### A worked search: minimum direct gap across crystals that contain nitrogen

Among 15 crystals that contain nitrogen, we look for a minimum direct gap of 3.1 eV. Anything within 0.2 eV will do. The minimum direct gap comes from TASK calculations in VASP 6.6.1, done for one candidate after another. The structures used here were not relaxed with the same method. They had been relaxed with HSE06 first. Each candidate's mean atomic mass is known in advance. The table gives it:

| candidate | structure | mean atomic mass (u) |
|---|---|---|
| GaBN2 | R3m | 27 |
| Ba3ZnN2O | P4/mmm | 74 |
| Al3B3SbP2N3 | P31m | 28 |
| AlBN2 | R3m | 16 |
| SiC2N4 | Pn-3m | 15 |
| ScBN2 | R3m | 21 |
| SiN2 | Pa-3 | 19 |
| TaNO | P2_1/c | 70 |
| Ga3PN2 | Cmc2_1 | 45 |
| BaNbNO2 | P4mm | 55 |
| AlCdNO | Pmc2_1 | 42 |
| AlHgNO | Pmma | 64 |
| Si3Sn3N8 | Pm | 39 |
| Si3Sn3N8 | C2 | 39 |
| MgAlNO | Pmc2_1 | 20 |

Among crystals that contain nitrogen, a higher mean atomic mass mostly goes with a smaller minimum direct gap. This guides our choice. Our first calculation is for SiN2. It gives 7.0 eV. Too high, so the next pick has a higher mean atomic mass. That is TaNO, at 70 u, and it comes out at 3.0 eV. That is our crystal. In total we made two runs.